Among 14 crystals of space group P3m1, we look for a crystal whose maximum zone-centre phonon frequency without LO shift equals 737.7 cm⁻¹ within 20.0 cm⁻¹. Each candidate is calculated in turn with GFN1-xTB in tblite 0.8.0. Each candidate's mean atomic mass, known in advance, appears in the table below.

```
candidate   mean atomic mass (u)
GaIn3AsN3                     66
AlGa3SbAs3                    73
Si5Ge2SnC4                    38
Ga5InSbAs5                    80
In3TlAs4                     106
Si4SnC5                       29
Si6SnC9                       25
Si4GeC5                       25
Al3In3AsP5                    55
SiGe4Sn                       73
Si4PbC5                       38
TiGe3C4                       39
SiGe3Sn2                      81
NbSi4C5                       27
```

We rely on earlier results for crystals of space group P3m1, in which a higher mean atomic mass mostly accompanies a lower maximum zone-centre phonon frequency without LO shift, to select among the candidates. Starting with Si6SnC9, we find a maximum zone-centre phonon frequency without LO shift of 1195.0 cm⁻¹. This is too high, so we turn to a crystal with a higher mean atomic mass: GaIn3AsN3, with 66 u, gives 449.9 cm⁻¹. The last two results place the target at a mean atomic mass of about 50 u on a straight line. Nearest among the remaining crystals is Al3In3AsP5 (55 u), which gave 390.8 cm⁻¹. For Al3In3AsP5, the value departs from the target instead of approaching it, so mean atomic mass only partly guides the choice. We proceed with further candidates. To bring the value up, we select NbSi4C5, whose mean atomic mass of 27 u is lower, and obtain 808.0 cm⁻¹. The straight line through the last two results meets the target at a mean atomic mass of about 32 u, so Si4SnC5, with 29 u, comes next. It gives 863.9 cm⁻¹. With Si4SnC5, the result moves the wrong way, against the rule of thumb. This means mean atomic mass does not account for everything, and we go on with the search. To bring the value down, we select TiGe3C4, whose mean atomic mass of 39 u is higher, and obtain 738.6 cm⁻¹. With this result, the search finds the crystal that matches the target of 737.7 cm⁻¹.